### Which pressure sets the mean nearest-neighbour distance of ZrHfO4 (Pc) to a given value

Target: mean nearest-neighbour distance of ZrHfO4 (Pc) equal to 2.067 Å within 0.002 Å, varying pressure. Method r2SCAN, code VASP. There are no runs outside 0, 4, 8, 12 and 16 GPa, so intermediate settings cannot be checked.

Starting at 0 GPa gives 2.076 Å.

The last value is too high, and pressure usually brings the atoms closer together. The next setting is therefore 8 GPa, with a result of 2.053 Å.

The last two runs, joined by a straight line, reach the target at roughly 3.1 GPa. At 4 GPa, the nearest possible setting, the result is 2.067 Å.

That is close enough to 2.067 Å to be within the tolerance, so no further runs are needed.